This search goes through 10 crystals of space group P321 that contain nitrogen, calculating one volume per atom at a time with PBEsol in VASP 6.6.1, until one comes within 0.050 Å³ of 11.205 Å³. Before the search begins, the mean atomic mass is known for every candidate. The table lists these values.

| candidate | mean atomic mass (u) |
|---|---|
| TiNbN2 | 42.2 |
| TaVN2 | 65.0 |
| Co3Ni3N2 | 47.6 |
| NbMoN2 | 54.2 |
| TaNbCN | 75.0 |
| Ta3Nb2VN6 | 72.0 |
| Zr3Hf3C4N2 | 73.8 |
| NbVN2 | 43.0 |
| TaNbN2 | 75.5 |
| Ta3NbV2N6 | 68.5 |

In earlier results for crystals of space group P321 that contain nitrogen, the mean atomic mass and the volume per atom mostly rise together, so a higher mean atomic mass points to a larger volume per atom. This guides the choice.

We begin with NbVN2. Its volume per atom comes out as 10.224 Å³.

That is too low. Moving to a higher mean atomic mass, we take TaVN2, whose mean atomic mass is 65.0 u. Its result is 10.259 Å³.

The value lies below the target. We therefore choose a crystal with a higher mean atomic mass, namely TaNbN2 (75.5 u), which gives 11.237 Å³.

This result meets the tolerance, so this crystal is the one we wanted.